We look for a band gap of 1.5 eV, within 0.1 eV, among 10 crystals with the zinc-blende structure. Each candidate gets its own PBEsol calculation in Elk. All structures come from an earlier relaxation with r2SCAN. For guidance, here is the known mean atomic mass of each candidate:

```
candidate  mean atomic mass (u)
BeO                        12.5
GeC                        42.3
BP                         20.9
GaAs                       72.3
GaP                        50.3
GaN                        41.9
BeSe                       44.0
GaSb                       95.7
ZnS                        48.7
BeTe                       68.3
```

For crystals with the zinc-blende structure, mean atomic mass and band gap mostly move in opposite directions in earlier results. A higher mean atomic mass thus points to a smaller band gap. This rule is limited to crystals with the zinc-blende structure.

ZnS is calculated first and gives 2.0 eV.

The result is above the target, so we pick a crystal with a higher mean atomic mass. This is GaP, with 50.3 u. It yields 1.5 eV.

Its result meets the target of 1.5 eV. This crystal is the answer.